A band gap to order: choosing from crystals that contain germanium

My aim was a crystal with a band gap of 1.09 eV, within 0.20 eV, chosen from 14 crystals that contain germanium. I calculated each candidate's band gap in turn with r2SCAN+D3(BJ) in GPAW. The structures themselves come from an earlier relaxation with r2SCAN. Here is the mean atomic mass of each candidate, known in advance:

```
candidate,structure,mean atomic mass (u)
Si2GeSn5,Cm,90
Si3GeO8,P3,24
Zn2Si2GeO8,C2/m,30
SrZn2Ge2,I4/mmm,73
SrGeTeSe6,P312,85
Na2GeO3,Cmc2_1,28
GeSnSeS3,Ima2,61
BaGe2,CdI2 type,94
MgGeN2,I-42d,31
Mg2Ge,antifluorite,40
CdGeN2,I-42d,53
SiGe3,P-4m2,61
GeO2,rutile,35
Si6GeC5,P31m,25
```

To pick the next candidate, I leaned on a pattern seen in earlier results for crystals that contain germanium: where the mean atomic mass is higher, the band gap is mostly smaller.

I began with Si6GeC5 and got 1.87 eV.

The value is too high, so the next candidate has a higher mean atomic mass: GeO2, at 35 u, giving 2.32 eV.

That step with GeO2 took me further from the target, which shows that the mean atomic mass is not everything. The search goes on. Since the value is too high, I chose CdGeN2, with a mean atomic mass of 53 u, which is higher. The result is 1.22 eV.

So this is the crystal the search was meant to find.